Biaxial strain in the (010) plane needed for a chosen minimum direct gap in Mg2As2O7 (C2/m)

Question: at which biaxial strain in the (010) plane does the minimum direct gap of Mg2As2O7 (C2/m) come to 5.90 eV, within 0.01 eV? I answer it with PBE0@PBE calculations in GPAW 26.7.0. Structural relaxation was done separately, with PBE. Only -3, -1.5, 0, +1.5 and +3 % can be computed, so I stay with those.

First run, at 0 %: 5.84 eV. The result is too low. With only one point I do not know which way to move, so I run +3 %: 5.65 eV. Drawing a straight line through the last two results, I expect the target at about -0.9 %. At -1.5 %, the nearest setting, the result is 5.90 eV. This result is within the tolerance, so no further runs are needed.